Searching crystals that contain nickel for a target density of states near the Fermi level

The aim was to find, among 13 crystals that contain nickel, a crystal with a density of states near the Fermi level of 1.41 states/eV per atom within 0.04 states/eV per atom. Calculations used vdW-DF in SIESTA, one candidate after another. The crystal structures had been relaxed beforehand with PBE. The table gives the mean atomic mass, known beforehand for all candidates.

| candidate | mean atomic mass (u) |
|---|---|
| BaNiSnTe4 (I-4) | 118 |
| Al2NiAg (C2/m) | 55 |
| Ni2PdPt (P4mm) | 105 |
| Fe2CoNiB4 (Pm) | 34 |
| CoNi2Pd (P-6m2) | 71 |
| FeNi (P4/nmm) | 57 |
| NiPd (R-3m) | 83 |
| Ni3PdSi4 (Pm) | 49 |
| NiGe (Pnma) | 66 |
| Mn3CoNi4 (Cmmm) | 57 |
| FeCoNi (P2/m) | 58 |
| MnNi (P4/mmm) | 57 |
| FeNi2Pt (P4mm) | 92 |

Among crystals that contain nickel, a higher mean atomic mass mostly goes with a higher density of states near the Fermi level, according to earlier results. This trend guided the search. We began with Al2NiAg, which gives 0.38 states/eV per atom. The value is too low. The next candidate, Ni2PdPt, has a higher mean atomic mass of 105 u and gives 1.41 states/eV per atom. It is therefore the crystal we were looking for. The search took two runs.